Among 14 crystals of space group I4_1/a that contain oxygen, the one with a Young's modulus of 255.40 GPa, within 8.00 GPa, was sought. The Young's modulus was calculated for one candidate at a time at the PET-OMAD-S level with UPET 0.3.1. Earlier calculations provide the volume per atom for every candidate. These values are given below.

```
candidate  volume per atom (Å³)
WPbO4                     14.85
ZrHfO4                    10.98
MoPbO4                    14.73
NaReO4                    13.98
ZrGeO4                    10.39
GeSnO4                    10.37
NaIO4                     14.45
BiVO4                     12.57
VPO4                       8.67
BiPO4                     11.71
HfGeO4                    10.22
NiAu2O4                   11.59
SrWO4                     14.42
KTcO4                     16.85
```

Candidates were selected with the help of earlier results for crystals of space group I4_1/a that contain oxygen, which show that a larger volume per atom mostly coincides with a lower Young's modulus.

1. Initially, ZrGeO4 was calculated, and its Young's modulus was found to be 236.18 GPa.
2. The value being below the target, the next candidate was HfGeO4, which has a smaller volume per atom (10.22 Å³). It gave 249.94 GPa.

Since this result lies within the tolerance, the search was concluded with this crystal.